At which biaxial strain in the (001) plane does the volume per atom of Al4GaP5 (Cm) reach 20.193 Å³, within 0.040 Å³? This section answers the question with PET-OMAD-S+D3(BJ) calculations in UPET 0.3.1. Calculations are available only at -2, -1, 0, +1 and +2 %.

Beginning at −1 %, the calculation returns 19.663 Å³. It is known that stretching a crystal usually gives it more volume. Given a result that is too low, the search continued with +1 %, which gave 20.098 Å³.

The direction was right, but the step fell short, so the search proceeds to +2 %. The result is 20.314 Å³. The neighbouring settings +1 % and +2 % give results on either side of 20.193 Å³, both outside the tolerance. No setting in the search satisfies it. The best available is +1 %, with 20.098 Å³, while a linear estimate puts the target at about +1.4 %.